The aim is to find the thickness of a film with (010) faces at which MgCd3Se2S2 (Cm) attains an electron affinity of 4.0 eV, to within 0.1 eV. Calculations with PBEsol in Quantum ESPRESSO provide the answer. We restrict the runs to 4.2, 6.3, 8.4 and 10.5 Å, and no intermediate settings are computed.

At 4.2 Å, the first calculation yields 3.8 eV.

With the first run at the edge of the range and its value too low, every remaining candidate lies on one side. The search turns to 8.4 Å and obtains 4.2 eV.

Since the runs at 4.2 Å and 8.4 Å bracket the target, we try 6.3 Å, which lies between them, and obtain 4.0 eV.

This meets the target of 4.0 eV within the tolerance, so no further runs are needed.